### Finding the share of O replaced by H that gives TaInO4 (P2/c) a chosen lattice parameter a

I tried to determine the share of O replaced by H at which TaInO4 (P2/c) reaches a lattice parameter a of 4.923 Å, allowing a deviation of 0.002 Å. All runs were done with MACE-MPA-0 in MACE 0.3.16. The settings available to me were 0, 3.12, 6.25 and 12.5 %, and no others.

At 12.5 %, where I began, the value came out as 4.977 Å. The starting setting was already at the limit of the range, and the value was too high, so only one direction was left to search. The run with 3.12 % gave 4.928 Å. The last step went the right way but not far enough, so I went further on to 0 %. This gave 4.917 Å. My search ended without a suitable setting. The target of 4.923 Å falls between the results of 0 % and 3.12 %, and since these are neighbours, there is nothing in between to try. The closest result is 4.928 Å, for 3.12 %. Interpolating linearly, I would expect the target at about 1.7 %.